# Matching a required shear modulus within crystals that contain strontium

We search 9 crystals that contain strontium for a shear modulus of 77.0 GPa within 3.0 GPa, running MACE-MPA-0 in MACE 0.3.16 on one candidate after another.

For each candidate, the formation energy is known from earlier calculations and appears in the following table.

| candidate | structure | formation energy (eV/atom) |
|---|---|---|
| BaSrTaSnO6 | P4/mmm | −2.692 |
| SrLiIn3P4 | P-43m | −0.432 |
| SrMgCuBi2 | P3m1 | −0.326 |
| Sr2ZrHfO6 | C2/m | −3.477 |
| Ba2SrZr3O9 | Pmm2 | −3.372 |
| Sr3GaO | Pm-3m | −1.275 |
| SrCdAg4O4 | C2 | −0.879 |
| SrSn3 | Cu3Au type | −0.390 |
| Sr2HfSnO6 | C2/m | −2.981 |

Earlier results for crystals that contain strontium show that a higher formation energy mostly goes with a lower shear modulus. This guides the choice of the next candidate. Starting with Sr3GaO, we obtain 26.4 GPa. That is too low, so the next candidate has a lower formation energy: Ba2SrZr3O9, at −3.372 eV/atom. It gives 78.7 GPa. This crystal fits the target of 77.0 GPa, and the search stops here.